**Screening of crystals of space group Fd-3m that contain carbon for a target formation energy**

We searched 9 crystals of space group Fd-3m that contain carbon for a crystal whose formation energy equals -0.831 eV/atom to within 0.040 eV/atom, calculating one candidate at a time with PBEsol in Quantum ESPRESSO 7.5.

The search was guided by the known mean atomic mass of each candidate, given in the table below.

| candidate | mean atomic mass (u) |
|---|---|
| Nb2CN | 52.96 |
| ZrHfC2 | 73.43 |
| Zr2CN | 52.12 |
| TiNbC2 | 41.20 |
| Ti2C | 35.91 |
| TiTaC2 | 63.21 |
| Hf2CN | 95.75 |
| V2C | 37.96 |
| RbOs2C6 | 59.78 |

The choice was guided by earlier results for crystals of space group Fd-3m that contain carbon, in which a higher mean atomic mass mostly went with a lower formation energy. The search began with ZrHfC2, which gave -0.976 eV/atom. As the last result was too low, the search moved to a lower mean atomic mass and took TiTaC2 (63.21 u), giving -0.858 eV/atom. This crystal was therefore the one sought, and the search ended.